I searched 13 crystals of three elements for a volume per atom of 18.03 Å³, allowing 0.70 Å³. The calculations were made with PBE+U in VASP, one candidate after another. The mean atomic mass is already known for every candidate and is listed below:

| candidate | mean atomic mass (u) |
|---|---|
| Gd2Al2Fe15 (R-3m) | 63.48 |
| Sr4GdGa9 (R-3m) | 81.09 |
| MnPO4 (Pnma) | 24.98 |
| Pb2TeS (P4/mmm) | 143.51 |
| Ta2CrO6 (P4_2/mnm) | 56.65 |
| Tl2Fe2O3 (P2_1/c) | 81.21 |
| GdGa4Co (Cmcm) | 82.51 |
| EuAu4Pb6 (I-42m) | 198.46 |
| SrV2O4 (Cmc2_1) | 36.21 |
| NaMnF5 (C2/c) | 24.70 |
| GdNiSi (P2_1/c) | 81.34 |
| Cd4NiO5 (R-3m) | 58.83 |
| CrNi6O8 (R-3m) | 35.48 |

To choose the next candidate, I relied on earlier results for crystals of three elements: those with a higher mean atomic mass mostly show a larger volume per atom.

1. The first calculation, for CrNi6O8, gave 9.92 Å³.
2. That is too low, so I took a crystal with a higher mean atomic mass next: GdGa4Co, with a mean atomic mass of 82.51 u. It gave 17.48 Å³.

This is the crystal I was looking for, so the search ends here.